The question is which of 12 crystals of space group P2_1 has a Debye temperature of 363 K, within 10 K. Candidates were calculated one after another with PET-OMAD-S using UPET. For each candidate, the volume per atom is known from previous calculations and is shown in the table below.

\begin{tabular}{lr}
\hline
candidate & volume per atom (Å³) \\
\hline
WMoO6 & 13.70 \\
HfWO4 & 10.75 \\
RuMoGe2 & 14.56 \\
ZnH4SN2 & 9.92 \\
Cd2SiGeN4 & 12.42 \\
Pd2TeSe2S & 22.82 \\
Cu3PS4 & 17.32 \\
GaRu2P & 13.48 \\
Ca2YInTe5 & 31.03 \\
IrMoGe2 & 14.80 \\
WMoGe2 & 15.15 \\
Re2SiGe & 14.01 \\
\hline
\end{tabular}

In the search, use was made of the tendency, seen in earlier results for crystals of space group P2_1, of a larger volume per atom to go mostly with a lower Debye temperature.

The search was begun with WMoO6, for which 390 K was obtained.

The target having been exceeded, IrMoGe2 was chosen for its larger volume per atom of 14.80 Å³. Its calculation gave 334 K.

As the value fell short of the target, Re2SiGe, whose volume per atom is smaller at 14.01 Å³, was calculated next and gave 365 K.

This crystal was therefore identified as the one sought, after three runs.